This section searches 10 crystals of two elements for a volume per atom of 10.31 Å³, with a tolerance of 0.50 Å³. The volume per atom of each candidate is computed in turn with VASP at the SVWN5 level.

The mean atomic mass of each candidate is already known and is listed below.

```
candidate    structure  mean atomic mass (u)
SnSe              Pnma                 98.84
KF           rock salt                 29.05
SrO          rock salt                 51.81
GaN           wurtzite                 41.87
PtSe2        CdI2 type                117.67
HfO2            Pca2_1                 70.16
CdS        zinc blende                 72.23
ZnS        zinc blende                 48.72
AlN        zinc blende                 20.49
PbO             P4/nmm                111.60
```

Among crystals of two elements, a higher mean atomic mass has mostly gone together with a larger volume per atom in earlier results, and the choice was made accordingly.

1. PbO is calculated first. Its volume per atom is 19.14 Å³.
2. Because the result is too high, ZnS is calculated next, as its mean atomic mass of 48.72 u is lower. It gives 18.63 Å³.
3. The value is above the target, and KF, with a lower mean atomic mass of 29.05 u, is tried next. It gives 17.23 Å³.
4. Too high a value calls for a lower mean atomic mass. The next candidate, AlN with 20.49 u, gives 10.26 Å³.

This is the crystal being searched for, and the search ends after four runs.